**Going through crystals of space group P3m1 for one with the wanted effective electron mass**

We want a crystal with an effective electron mass of 0.18 mₑ, within 0.02 mₑ, from a list of 16 crystals of space group P3m1. Method: PBEsol, program: GPAW 26.7.0, one candidate per run. From earlier calculations we already know the minimum direct gap for every candidate. Here they are:

| candidate | minimum direct gap (eV) |
|---|---|
| ScInO3 | 2.2 |
| AlIn2As2P | 0.5 |
| Mg2Zn3CdSe6 | 1.0 |
| BaInAs | 0.8 |
| LiAgB2H8 | 3.5 |
| BeCd2Se3 | 0.9 |
| Zn2Cd4Se5S | 0.6 |
| ZnCd7Te8 | 0.7 |
| CaZn3O4 | 1.0 |
| Ge5PbC6 | 1.1 |
| BeCd2S3 | 1.5 |
| BeHgS2 | 0.8 |
| ScAlO3 | 3.5 |
| Hf2Si3C5 | 1.2 |
| YAlO3 | 3.0 |
| MgZn5Te3Se3 | 0.7 |

Earlier work on crystals of space group P3m1 suggests a rule of thumb: where the minimum direct gap is larger, the effective electron mass is mostly larger too. We follow it here. First candidate: YAlO3, with an effective electron mass of 0.38 mₑ. Too high, so we chose ScInO3, with a smaller minimum direct gap of 2.2 eV. It gives 0.35 mₑ. The last result is above the target, so the search moves to a smaller minimum direct gap. BeCd2S3, with 1.5 eV, gives 0.18 mₑ. This one fits 0.18 mₑ within the tolerance, so the search ends here after three runs.